# Screening of crystals of three elements by volume per atom

The volume per atom was to come to 13.943 Å³, within 0.300 Å³, for one of 15 crystals of three elements. The candidates were calculated singly with rigid-ion Morse in LAMMPS. The candidates, with their mean atomic mass as already known:

| candidate | mean atomic mass (u) |
|---|---|
| ZrSiO4 (Imm2) | 30.6 |
| Mg4Zn3O7 (R-3m) | 29.0 |
| MnCr2O4 (spinel) | 31.8 |
| Ge3SnO8 (P2/m) | 38.7 |
| Li4SiO4 (Cmcm) | 13.3 |
| Sr3CaO4 (Pm-3m) | 45.9 |
| ZrTiO4 (P2_12_12) | 33.8 |
| Mg3ZnO4 (Cmmm) | 25.3 |
| SiGeO4 (C2/c) | 27.5 |
| SrCaO2 (P-6m2) | 39.9 |
| Ca5Zn2O7 (C2/m) | 31.7 |
| ZnGeO3 (Ibam) | 37.2 |
| Al2Si2O7 (C2/c) | 20.2 |
| Sr3Fe2O6 (I4/mmm) | 42.8 |
| BaGeO3 (P2_12_12_1) | 51.6 |

The choice was guided by earlier results for crystals of three elements, in which a higher mean atomic mass mostly went with a larger volume per atom.

The calculation for Mg3ZnO4, taken first, gave 9.407 Å³. The value was below the target. A higher mean atomic mass was needed, and ZnGeO3, at 37.2 u, gave 13.942 Å³. This crystal met the target within the tolerance, so the search ended here.